### Finding the share of Bi replaced by Ga that gives Bi3SbTe6 (single layer) a chosen mean nearest-neighbour distance

The question is which share of Bi replaced by Ga brings the mean nearest-neighbour distance of Bi3SbTe6 (single layer) to 2.9425 Å, within 0.0200 Å. Runs with MACE-MPA-0+D3(BJ) in MACE are used to find it. The available runs cover the settings 0, 33.3, 66.7 and 100 %. No other setting can be run.

The first run, at 100 %, gives 2.6824 Å.

The first run was made at an extreme setting. Its result was too low. This left only the settings on one side as candidates. The next choice was 33.3 %, which gave 2.9489 Å.

This result lies within the tolerance, so the search ends here.